Among 10 crystals that contain molybdenum, the aim is to find one with a density of states near the Fermi level of 0.99 states/eV per atom, within 0.02 states/eV per atom, calculating one candidate at a time with vdW-DF in SIESTA. Structural relaxation had already been done with PBEsol, and the calculations use those structures. Each candidate's mean atomic mass is known in advance, as the following table shows.

| candidate | mean atomic mass (u) |
|---|---|
| Sr2MoO4 (I4/mmm) | 48 |
| Ag6Mo (Fm-3m) | 106 |
| Tl6Mo (Fm-3m) | 189 |
| W3Mo2 (I4/mmm) | 149 |
| AlMoB (Cmcm) | 45 |
| WMo (Cmmm) | 140 |
| W4Mo3 (Fmm2) | 146 |
| Ta3Mo3N4 (P4mm) | 89 |
| CoNi2PtMo4 (P4/mmm) | 94 |
| WMoC (P3m1) | 97 |

For crystals that contain molybdenum, earlier results indicate that a higher mean atomic mass usually comes with a higher density of states near the Fermi level. The search uses this as a guide.

First, WMoC is calculated, giving a density of states near the Fermi level of 0.47 states/eV per atom. To bring the value up, the next candidate is Tl6Mo, whose mean atomic mass is higher at 189 u. The result is 0.99 states/eV per atom. With this result inside the tolerance, the search among crystals ends after two runs.